## A screen of crystals of space group Pmmm that contain copper by degree of spin polarisation near the Fermi level

The search covers 10 crystals of space group Pmmm that contain copper, looking for a degree of spin polarisation near the Fermi level of 28.6 % with a tolerance of 2.0 %. Each candidate is calculated separately with PBEsol in GPAW 26.7.0.

Each candidate comes with a known mean atomic mass, listed here.

| candidate | mean atomic mass (u) |
|---|---|
| CoNiCu2 | 61.18 |
| CoNiCuPt | 94.06 |
| Mn2AlCu | 50.10 |
| Co3Cu | 60.09 |
| TiCoCu2 | 58.47 |
| CoCu3 | 62.39 |
| Fe2CoCu | 58.54 |
| Co3Cu2Ru | 67.49 |
| MnCu3 | 61.39 |
| CoCu2Pt | 95.28 |

The choice is guided by earlier results for crystals of space group Pmmm that contain copper: in these, a higher mean atomic mass mostly comes with a higher degree of spin polarisation near the Fermi level. The search opens with Co3Cu, at 71.4 %. Since the result exceeds the target, the next choice is Mn2AlCu, whose mean atomic mass of 50.10 u is lower. It yields 28.7 %. This is the crystal that matches 28.6 %, found after two runs.